To find the biaxial strain in the (001) plane at which the strain normal to the plane of LaYCo4P4 (C2/m) comes to -0.87 % within 0.10 %, we ran PBE calculations in GPAW 26.7.0. The possible settings were -2, -1, +1 and +2 %, and runs were restricted to these.

Starting at -1 %, we obtained 0.50 %. Because a crystal that is stretched in a plane usually gets thinner across it and the last result was too high, the next setting followed directly: +1 %. Its run gave -0.46 %.

From a linear estimate through the last two runs, the target lay at about +1.9 %. We ran the nearest available setting, +2 %, and got -0.89 %. That result met the target of -0.87 %, and no further runs were made.